Calculations with PBEsol in the unnamed plane-wave code are used to find out at which thickness of a film with (100) faces the mean nearest-neighbour distance of NbW8 (I4/mmm) equals 2.682 Å, to within 0.003 Å. Only the settings 4.8, 9.5, 14.3 and 19 Å can be computed.

At 9.5 Å, the first calculation gives 2.642 Å. This is below the target, and a single run does not show which way to move, so a second run is made at 4.8 Å. It gives 2.626 Å. The change went the wrong way. Moving to the other side, to 14.3 Å, gives 2.676 Å. The change was in the right direction but too small. Moving further, to 19 Å, gives 2.684 Å. That is close enough to the target of 2.682 Å, and the search stops after four runs.